Which of 14 crystals of 5 elements has a Debye temperature of 189 K, to within 10 K? Each candidate is calculated in turn with MACE-MPA-0 in MACE. The candidates and their mean nearest-neighbour distance, taken from earlier calculations, are shown below.

| candidate | mean nearest-neighbour distance (Å) |
|---|---|
| MgCdSi4Sn2O12 (C2) | 1.760 |
| Sc2AlGa3PN5 (P3) | 2.007 |
| Mn2Fe2CoNiPt2 (Pc) | 2.531 |
| LiZrTiBiO6 (Cm) | 1.963 |
| TaNb2VC2N2 (Pm) | 2.196 |
| Cu4SiGeSn2O12 (R3) | 1.932 |
| Ta2NbVC2N2 (P3m1) | 2.195 |
| Al8Co3NiCu3Pt (Pmm2) | 2.500 |
| MgZnCd2Hg2Te6 (C2) | 2.799 |
| AlCdCuHgSe4 (I-4) | 2.506 |
| NaLi2Ga3Se3S3 (P31m) | 2.583 |
| Al2Ga3InSb4As2 (C2) | 2.750 |
| AlGa2In2SbAs4 (Cm) | 2.539 |
| Sc3AlGaInN6 (Cm) | 2.166 |

For crystals of 5 elements, previous results suggest that the Debye temperature is mostly lower when the mean nearest-neighbour distance is larger, and the candidates are chosen with this in mind.

The search starts with MgCdSi4Sn2O12, which gives 443 K. Since this lies above the target, the next candidate is TaNb2VC2N2, with a larger mean nearest-neighbour distance of 2.196 Å. It gives 528 K. Contrary to the rule of thumb, TaNb2VC2N2 takes the value further from the target. Evidently the mean nearest-neighbour distance is not the only factor. As the result is too high, the search moves to a larger mean nearest-neighbour distance, choosing MgZnCd2Hg2Te6 (2.799 Å). This gives 157 K. The last two results, joined by a straight line, reach the target at a mean nearest-neighbour distance of approximately 2.747 Å. The next candidate is therefore Al2Ga3InSb4As2 (2.750 Å), giving 190 K. This is the crystal being sought, so the search ends here.